Among 10 crystals that contain titanium, the aim is to find a crystal with a mean nearest-neighbour distance of 2.5112 Å, within 0.0200 Å. Each candidate is calculated in turn, using PBEsol in VASP.

The table below gives the mean atomic mass of each candidate, which is available before the search begins.

```
candidate	structure	mean atomic mass (u)
Ti5TaC6	C2/m	41.0
RbTiPBr2	P-6m2	64.8
Ti2Ni	Fd-3m	51.5
Ti2RuSi2	P4/mbm	50.6
Ti2SiC	Pmm2	34.0
Ti3TaZn2Si2	Cmme	63.9
La2TiMoN4	P-6m2	59.7
Ba2HfTiSe6	P-3m1	97.5
Zr2Ti2CrN5	Immm	40.0
TiHS2	Cmcm	28.2
```

For crystals that contain titanium, a higher mean atomic mass has mostly been found together with a larger mean nearest-neighbour distance in earlier results. The search uses this to decide which candidate to calculate next. For Ti3TaZn2Si2, the first crystal calculated, the mean nearest-neighbour distance is 2.7112 Å. This is too high, so the next candidate should have a lower mean atomic mass. The choice is Ti2RuSi2, whose mean atomic mass is 50.6 u, and it gives 2.4443 Å. Drawing a straight line through the two most recent results places the target near a mean atomic mass of 53.9 u. The nearest remaining crystal is Ti2Ni, at 51.5 u, which yields 2.5019 Å. The result matches the target of 2.5112 Å within the tolerance, so the search stops with this crystal.